Our goal is a minimum direct gap of 2.12 eV for SrTiO3 (cubic perovskite), within 0.01 eV, and the setting we can change is the shear strain between [110] and [001]. We find it by running LDA calculations in SIESTA. Before we look for an answer, keep in mind that calculations can only be run at a fixed set of settings, namely 0, +1.12, +2.25 and +3.38 %.

The search starts at 0 %, where the result is 2.18 eV. With +2.25 %, the next run gives 2.07 eV. We chose this setting because the first run, made at one end of the range, gave a value that was too high, which leaves only the settings on one side.

A linear estimate from the last two runs puts the target at about +1.2 %. The nearest setting we can use is +1.12 %, which gives 2.12 eV. That result lies within the tolerance, and we can stop here. The search took three runs.